Which pressure brings NaNO3 (R-3c) to the wanted minimum direct gap

You wanted to know at which pressure NaNO3 (R-3c) has a minimum direct gap of 5.605 eV, to within 0.006 eV. I ran HSE06@PBE in GPAW 26.7.0 at several settings to find out. The crystal structures were relaxed with PBEsol before these calculations. Only 0, 2, 4, 6 and 8 GPa are available as settings for these runs.

Starting at 0 GPa, the calculation gave 5.479 eV. Because the starting run was at the edge of the settings and fell short, the candidates narrowed to one side. Running 2 GPa gave 5.522 eV.

Going by a straight line through the last two points, about 5.9 GPa should hit the target. The nearest setting, 6 GPa, gave 5.580 eV. A straight line through the last two runs reaches the target at about 7.7 GPa. The nearest setting available is 8 GPa, which gave 5.604 eV. Since that falls inside the tolerance, no further runs were needed. In total it took four runs.